Aim: to find the thickness of a film with (11-20) faces at which the ionisation energy of AlGaSbP (P3m1) reaches 4.62 eV, within 0.04 eV. Method: PBEsol calculations in SIESTA. The available settings are limited to 4.1, 8.2, 12.3 and 16.4 Å, and each run uses one of these.

Starting at 4.1 Å, the calculation yields 5.34 eV. The first run used an end setting of the range and its result was too high, so only settings on one side remain. The next is 12.3 Å, which gives 4.62 eV. This is within the tolerance, and the search ends.